This search goes through 8 crystals of space group R3m looking for a band gap of 1.406 eV within 0.080 eV. The band gap of each candidate comes from a separate PBE calculation in ABINIT. We started from structures that had been relaxed with LDA. For every candidate the mean atomic mass is known in advance, as shown here.

| candidate | mean atomic mass (u) |
|---|---|
| Al2Ga2InN5 | 38 |
| ZnAlInO4 | 39 |
| ZrWSiN | 79 |
| ScZnInO4 | 41 |
| TaWCN | 98 |
| GaAlAs2 | 62 |
| MgZnO2 | 30 |
| TaNbCN | 75 |

Previous results for crystals of space group R3m show band gap mostly decreasing as mean atomic mass increases, so the candidates are chosen with that in mind. For TaNbCN, the first candidate, we get 0.000 eV. That is too low, so we move to a crystal with a lower mean atomic mass: ZnAlInO4, at 39 u. It gives 2.051 eV. The result is above the target. Next is GaAlAs2, whose mean atomic mass is higher at 62 u, and it comes out at 0.996 eV. Too low, so we pick a candidate with a lower mean atomic mass. ScZnInO4 has 41 u and gives 2.026 eV. Summary of the search: the results so far, together with the rule that steered it, place the wanted mean atomic mass between 41 u and 62 u. None of the candidates left untried falls within those bounds, so the search ends with no match. The closest value came from GaAlAs2, at 0.996 eV.